One candidate at a time, HSE06 calculations in the unnamed code give the gap between filled and empty levels of 16 point defects in crystals that contain tantalum, until one reaches 3.58 eV within 0.20 eV.

Earlier calculations provide the change in volume per atom for the candidates as follows.

\begin{tabular}{lrrr}
\hline
candidate & crystal structure & defect & change in volume (\%) \\
\hline
MgTa2O6 & P4\_2/mnm & Se-doped, cell of 36 atoms & 4.0 \\
GdTaO4 & C2/c & P-doped, cell of 24 atoms & 4.8 \\
Y3TaO7 & Cmcm & La-doped, cell of 44 atoms & 1.1 \\
Ta2O5 & Pmmn & 25\% Mn & -3.8 \\
Ba3SrTa2O9 & P6\_3/m & S-doped, cell of 30 atoms & 1.7 \\
Sr2TaAlO6 & Fm-3m & Se-doped, cell of 40 atoms & 7.3 \\
Ba5Ta4O15 & P-3m1 & Cs-doped, cell of 24 atoms & 1.0 \\
TaBiO4 & P-1 & Hf-doped, cell of 24 atoms & -1.0 \\
LaTaO4 & Cmc2\_1 & 6.25\% Se & 5.3 \\
CaTa4O11 & P6\_322 & Hf-doped, cell of 32 atoms & 2.1 \\
TaNO & C2/m & Re-doped, cell of 36 atoms & -0.2 \\
Ta2VO6 & P4\_2/mnm & S-doped, cell of 36 atoms & 2.8 \\
Ta3S5 & P1 & 5\% Cl & 0.2 \\
ScTaO4 & P2/c & 12.5\% Ir & -0.3 \\
Li7TaO6 & R3 & Na-doped, cell of 28 atoms & 3.6 \\
Ca2Ta2O7 & Fd-3m & Se-doped, cell of 44 atoms & 3.5 \\
\hline
\end{tabular}

Earlier results for point defects in crystals that contain tantalum show that those with a larger change in volume per atom mostly have a larger gap between filled and empty levels. The search uses this to choose the next candidate.

1. The search starts with P-doped GdTaO4, which gives 1.44 eV.
2. Since the value is below the target, a crystal with a larger change in volume per atom is chosen next. This is Se-doped Sr2TaAlO6, at 7.3 %, and it gives 4.62 eV.
3. The last two results define a straight line that meets the target at a change in volume per atom of about 6.5 %. The nearest remaining candidate, LaTaO4 with 6.25% Se at 5.3 %, yields 3.53 eV.

This crystal is the one that was looked for, and the search ends after three runs.